Which of 10 crystals that contain lanthanum has a volume per atom of 21.6 Å³, to within 0.4 Å³? I answer it with r2SCAN in the unnamed code, one candidate after another. The mean atomic mass is known for all candidates, as listed below.

```
candidate           mean atomic mass (u)
LaAuSn (P6_3mc)                   151.53
La4SnPb3O4 (I4mm)                 113.33
La2ZnGaNi8 (P-6m2)                 73.54
La4TeSO4 (Cmmm)                    77.93
La2HSeSF (P3m1)                    68.14
KLaNb2O6 (P4/mmm)                  45.98
LaGa2 (I4_1/amd)                   92.79
CsLaZrHfO6 (Cm)                    63.75
LaLuAl2O6 (P-3m1)                  46.38
LaSi2 (I4_1/amd)                   65.03
```

I let earlier results for crystals that contain lanthanum guide the choice. In those, the volume per atom is mostly larger where the mean atomic mass is higher. For LaGa2, the first candidate, the volume per atom comes out at 23.8 Å³. Since the result lies above the target, I pick La4TeSO4, whose mean atomic mass is lower at 77.93 u. It gives 21.2 Å³. The search ends with La4TeSO4 at 21.2 Å³, after two runs.